Target: a band gap of 1.56 eV ± 0.09 eV. Candidates: 14 crystals that contain copper. Method: DD-RSH-CAM, the unnamed code, one candidate per run. Before these calculations, all structures were relaxed with HSE06. The candidates with their known mean atomic mass are as follows.

```
candidate     structure  mean atomic mass (u)
GaInCu2S4           I-4                    55
YCuSO            P4/nmm                    50
ZnCu2SiSe2S2         C2                    55
InCuO2             R-3m                    53
Ga2CuPSeS        C222_1                    57
Sc2InCu3O6         C2/m                    41
Y4Cu4Se3SO4        I4mm                    59
Y2Cu2SeSO2         Imma                    56
Ga2CuPSe2         I-4m2                    65
CuScO2             R-3m                    35
YCuSeO           P4/nmm                    62
ScIn2Cu3O6         C2/m                    47
ZnGa2CdCu2S6         P1                    53
Ga2CuPS2          I-4m2                    50
```

Within crystals that contain copper, the mean atomic mass and the band gap have so far tended to move in opposite directions, those with a higher mean atomic mass mostly having a smaller band gap. This informs the selection. The calculation of Y4Cu4Se3SO4, as first candidate, yields 3.04 eV. This is too high, so a crystal with a higher mean atomic mass is taken next: Ga2CuPSe2, with 65 u. It gives 1.58 eV. This crystal meets the target of 1.56 eV, which concludes the search after two runs.